We determine the biaxial strain in the (001) plane for which the band gap of ZrHfO4 (P-4m2) equals 6.22 eV within 0.01 eV, and we do so by running HSE06@PBE calculations in GPAW 26.7.0. The crystal structures come from an earlier relaxation with PBEsol. Our runs are limited to the settings 0, +0.5, +1 and +1.5 %.

The first run, at +1.5 %, gives 6.00 eV. I start at one end of the range, and the result falls short. This leaves settings on one side only. With +1 %, the value becomes 6.11 eV. A straight line through the last two runs reaches the target at about +0.50 %. The nearest available setting is +0.5 %, which gives 6.22 eV. Since the value is within the tolerance, the search ends.

To keep track of the steps, the table below sets out every run in the order in which it happens.

```
strain (%)  band gap (eV)
1.5                  6.00
1                    6.11
0.5                  6.22
```